Which of 15 crystals of three elements has a Debye temperature of 148.16 K, within 10.00 K? Candidates are calculated one at a time with SevenNet-l3i5 in SevenNet.

Volumes per atom for each candidate, from earlier calculations:

| candidate | volume per atom (Å³) |
|---|---|
| AlAsO4 (P3_221) | 14.503 |
| NbWMo2 (P2/m) | 16.503 |
| LuYO3 (P2/m) | 13.338 |
| ZrTiSi2 (Pmc2_1) | 16.554 |
| NiRuSi2 (P2_1) | 12.355 |
| Hf3NbO8 (Amm2) | 11.299 |
| Mg2SnS3 (Immm) | 20.231 |
| Mg4Cd3O7 (C2/m) | 11.494 |
| GaInAs2 (P3m1) | 26.781 |
| CoPtSi (P6_3/mmc) | 12.640 |
| CdPb2Te3 (P-3m1) | 33.106 |
| TiWGe (I4mm) | 15.644 |
| HfSnS4 (Pc) | 20.860 |
| AlB5P6 (Cm) | 12.673 |
| TiGe2O6 (C2) | 16.348 |

Previous data on crystals of three elements link a larger volume per atom to a lower Debye temperature in most cases, and that steers which candidate comes next.

A first calculation on NiRuSi2 returns 425.30 K. Above target, so the next pick is GaInAs2, whose volume per atom, 26.781 Å³, is larger. Result: 241.67 K. The result lies above the target, so the search moves to a larger volume per atom. CdPb2Te3, at 33.106 Å³, gives 146.25 K. Found it. This crystal meets the tolerance after three runs.